# Worked example: the pressure at which ZnS (wurtzite) reaches a given Grüneisen parameter

The task is to find the pressure at which ZnS (wurtzite) has a Grüneisen parameter of 0.41, within 0.02. Each trial is a PBEsol calculation in VASP. We are restricted to the settings 0, 2.5, 5 and 7.5 GPa, since runs are possible at these and at no others.

The first run, at 0 GPa, gives 0.79. The opening run, at an extreme setting, gave too high a value. That leaves settings on a single side. Next is 2.5 GPa, with a result of 0.67. From a linear estimate, about 7.9 GPa should hit the target. The closest available setting is 7.5 GPa, and its result is 0.42. We are within the tolerance, so the search is complete.